The aim was to find the strain along [110] under uniaxial stress for which the band gap of ScPb2SbO6 (P4/mmm) equals 2.472 eV to within 0.009 eV. To this end, SCAN calculations were run with VASP. Prior to these calculations, the structures were relaxed with PBEsol. For this search, computations are limited to the settings -3, -2, -1 and 0 %.

The starting point was 0 %, for which 2.583 eV was found. A value above the target was obtained in the first run, which used a setting at one end of the range. The search is therefore continued on the one remaining side, with -2 %. The result is 2.476 eV. The target of 2.472 eV is thus met within the tolerance, and the search is ended after two runs.